At which biaxial strain in the (0001) plane does the mean nearest-neighbour distance of WMoSe2S2 (P3m1) reach 2.442 Å, within 0.002 Å? Calculations with PBE+D3(BJ) in the unnamed code answer this. Only -4.5, -3, -1.5 and 0 % are possible as settings for the runs.

The first run, at 0 %, gives 2.448 Å. The current result is too high, and stretching a crystal usually moves its atoms apart. The search therefore continues with −3 %, which gives 2.430 Å.

A straight line through the last two runs reaches the target at about −1.0 %. The nearest available setting is −1.5 %, which gives 2.438 Å. Among the available settings, none hits the target. The results for −1.5 % and 0 % bracket 2.442 Å, and these two settings are neighbours. The better of them is −1.5 %, with 2.438 Å. By linear interpolation, the target would be reached at roughly −0.9 %.